Calculations with rSCAN in VASP are used to find the share of B replaced by Al at which the lattice parameter a of BN (single layer) comes to 2.661 Å, allowing a deviation of 0.020 Å. Only the settings 0, 25, 50 and 75 % are accessible to calculation.

At 0 %, the starting point, the result is 2.497 Å. The search began at a setting at the edge of the range, where the value proved too low. This leaves settings on a single side, of which 50 % comes next. Its result is 2.796 Å. A linear estimate from the last two results places the target near 27 %. The run is therefore made at 25 %, the closest setting available, and yields 2.663 Å. It agrees with the target of 2.661 Å within the tolerance, which concludes the search.

A complete list of the runs, arranged in the order in which they were made, is given below.

| share replaced (%) | a (Å) |
|---|---|
| 0 | 2.497 |
| 50 | 2.796 |
| 25 | 2.663 |